Using PBE+D3(BJ) in GPAW, we search for the biaxial strain in the (0001) plane at which the maximum zone-centre phonon frequency without LO shift of NiCl2 (R-3m) equals 269.6 cm⁻¹ within 0.9 cm⁻¹. Only the settings -4.5, -3, -1.5 and 0 % are available for runs.

The first run, at 0 %, gives 262.9 cm⁻¹. Result of the first run: too low, at the end of the range of settings. The search therefore continues on the one remaining side, with -1.5 %, which gives 265.3 cm⁻¹.

A straight line through the last two results meets the target at about -4.2 %, so we run at the nearest available setting, -4.5 %, and get 272.4 cm⁻¹. A straight line through the last two runs reaches the target at about -3.3 %. The nearest available setting, -3 %, gives 267.7 cm⁻¹. No setting meets the target. -4.5 % and -3 % are neighbours and bracket 269.6 cm⁻¹, yet both miss the tolerance. Closest: -3 %, at 267.7 cm⁻¹. Linear interpolation places the target near -3.6 %.

All runs described above, in the order made:

| strain (%) | max. phonon at Γ, no LO shift (cm⁻¹) |
|---|---|
| 0 | 262.9 |
| -1.5 | 265.3 |
| -4.5 | 272.4 |
| -3 | 267.7 |